## Which share of C replaced by Si gives C (diamond) the right density

The question here is at which share of C replaced by Si the density of C (diamond) reaches 3.177 g/cm³, within 0.060 g/cm³. We'll answer it with WC calculations in SIESTA. We can only run it at 0, 12.5, 50, 87.5 and 100 %, so those are the settings to pick from.

First try: 0 %, which gives 3.473 g/cm³. Here the first run already used the outermost setting and landed too high. With only one side left to try, we take 12.5 %, and the result is 3.352 g/cm³. The last step helped but fell short. Going on to 87.5 %, we get 2.487 g/cm³. With the target between the runs at 12.5 % and 87.5 %, 50 % is the natural next step. It gives 3.170 g/cm³. That lands inside the tolerance around the target of 3.177 g/cm³, so we stop.